This search targets an elastic constant C13 of 75.05 GPa (within 5.00 GPa) among 12 crystals that contain silicon. I calculate candidates one by one with MACE-MPA-0+D3(BJ) in MACE 0.3.16.

Earlier calculations give the formation energy for each candidate, as summarised below.

| candidate | formation energy (eV/atom) |
|---|---|
| SiSn4Se10 (P-3m1) | -0.37 |
| LaTaSiGeO8 (I-4m2) | -2.81 |
| Be2SiGeAs4 (I-4) | -0.17 |
| YNbSi2O8 (I-4m2) | -3.06 |
| CuSiBiS (R3m) | -0.05 |
| CdAg2SiTe4 (I-42m) | -0.09 |
| SiPbAsP (R3m) | 0.10 |
| MgZn3Si2Sn2O12 (R3) | -2.17 |
| SiC5N8 (R-3m) | 0.79 |
| SiGe5N8 (I-4) | -0.31 |
| Al2CdSiO6 (P-3m1) | -2.41 |
| CuSiPS (R3m) | -0.38 |

Among crystals that contain silicon, a higher formation energy has mostly gone with a lower elastic constant C13 in earlier results, and I rely on this to choose among the candidates.

1. A first calculation for YNbSi2O8 yields 129.00 GPa.
2. Since the value is too high, the next candidate should have a higher formation energy. I take MgZn3Si2Sn2O12 (-2.17 eV/atom), which yields 71.98 GPa.

This crystal matches the target of 75.05 GPa within the tolerance, so it is the one I was looking for. The search took two runs.